To identify, among 13 crystals that contain beryllium, a crystal with a band gap of 0.930 eV to within 0.100 eV, PBE calculations in FLEUR MaX-R8.1 are carried out for one candidate after another. The calculations start from structures that had been relaxed with PBEsol.

The mean atomic mass is already known for every candidate and is listed in the following table.

```
candidate          mean atomic mass (u)
ZnBeS2 (P3m1)                     34.63
Zn6BeHgS8 (P3m1)                  53.65
HfBe2Co (Heusler)                 63.86
BeHgS2 (R3m)                      68.43
Be4Te3Se (P-4m2)                  62.23
BeO (wurtzite)                    12.51
Be2CoNi (Heusler)                 33.91
BeS (rock salt)                   20.54
HfBe (CsCl type)                  93.75
Be4TeSe3 (P-43m)                  50.07
ZnBeO2 (Pmn2_1)                   26.60
Be4SeS3 (P-43m)                   26.40
BePb2SeS2 (P3m1)                  94.42
```

Among crystals that contain beryllium, a higher mean atomic mass has generally gone together with a smaller band gap in earlier results. The search makes use of this.

We begin with HfBe, which gives 0.000 eV.

Being too low, the result points towards a lower mean atomic mass. The choice falls on BeHgS2 (68.43 u), which gives 0.911 eV.

This crystal therefore meets the requirement, and the search is complete.